The aim here is to find the biaxial strain in the (001) plane at which the density of CeFeSi (P4/nmm) reaches 6.856 g/cm³ within 0.009 g/cm³, using PET-OMat-S calculations in UPET 0.3.1. Runs are available at 0, +0.75, +1.5 and +2.25 % and at no other settings, which means the setting in question can only be one of these.

A first calculation at +1.5 % yields 6.750 g/cm³. It is known that stretching a crystal usually lowers its density. With the current value too low, this pointed the search toward +0.75 %, and the run there gave 6.808 g/cm³.

A linear estimate from the last two results places the target near +0.13 %. The closest setting available is 0 %, where the value is 6.860 g/cm³. This lies within the tolerance, so the search ends here after three runs.